Finding the biaxial strain in the (0001) plane at which SnS2 (P6_3mc) reaches a target basal-plane lattice thermal conductivity at 300 K

Which biaxial strain in the (0001) plane gives SnS2 (P6_3mc) a basal-plane lattice thermal conductivity at 300 K of 13.99 W/(m K), within 0.20 W/(m K)? Runs with rev-vdW-DF2 in VASP 6.6.1 are carried out until this is settled. Calculations can be carried out only at the following settings: -1, 0, +1 and +2 %.

A first calculation is made at 0 %. The result is 12.68 W/(m K). This is too low. Since a single run does not show in which direction to proceed, a second run is made at +1 %. It gives 11.09 W/(m K). The last two runs suggest, by a linear estimate, a setting of about -0.8 %. The closest one available is -1 %, and it yields 14.02 W/(m K). With this value the target of 13.99 W/(m K) is met within the tolerance, and the search is finished.